The task is to find, among 9 crystals of space group R3m, one whose effective electron mass is 0.19 mₑ within 0.02 mₑ. Candidates are calculated one by one with PBE, using Quantum ESPRESSO. Relaxation of the crystal structures had been carried out with PBEsol before the present calculations.

The table that follows lists the minimum direct gap of each candidate, taken from earlier calculations.

| candidate | minimum direct gap (eV) |
|---|---|
| Al4InP5 | 2.038 |
| Zr2AuIrSn2 | 1.443 |
| ZrTiPb2O6 | 2.788 |
| Li2Mg2PN | 0.678 |
| MgZn4Se5 | 1.451 |
| Zn2TeS | 0.370 |
| AlGaSbAs | 0.425 |
| Zn3GaInO6 | 1.109 |
| ZrHfPb2O6 | 3.086 |

Within crystals of space group R3m, earlier results show the effective electron mass mostly rising as the minimum direct gap does, so that a larger minimum direct gap points to a larger effective electron mass. This guides the selection.

For ZrTiPb2O6, the first candidate, the calculation gives 1.24 mₑ. With the last value too high, Zn2TeS is taken next, as its minimum direct gap (0.370 eV) is smaller. The calculation yields 0.12 mₑ. Drawing a straight line through the last two points, one expects the target at a minimum direct gap of roughly 0.521 eV. The nearest remaining crystal is AlGaSbAs, with 0.425 eV, which yields 0.08 mₑ. The result for AlGaSbAs moved away from the target, against the rule of thumb, so the minimum direct gap is evidently not all that counts. The search therefore continues. Since the value falls short of the target, the search moves to Li2Mg2PN, whose minimum direct gap of 0.678 eV is larger. Its result is 0.19 mₑ. This crystal is the one sought, and the search ends after four runs.